**Locating the biaxial strain in the (11-20) plane at which Mg3SeS2 (P-3m1) reaches the wanted strain normal to the plane**

Task for Mg3SeS2 (P-3m1): tune the biaxial strain in the (11-20) plane until the strain normal to the plane hits 0.53 %, within 0.10 %. All runs use PET-MAD-S 1.6 in UPET 0.3.1. The setup allows runs at -2, -1, +1 and +2 % and at no other settings.

At +1 % the calculation returns -0.53 %.
The current value is too low. Because a crystal that is stretched in a plane usually gets thinner across it, the search continues with -1 % and gets 0.55 %.
The value is close enough to 0.53 %, so the search closes after two runs.
An interpolation between the runs puts an exact 0.53 % near -0.96 %.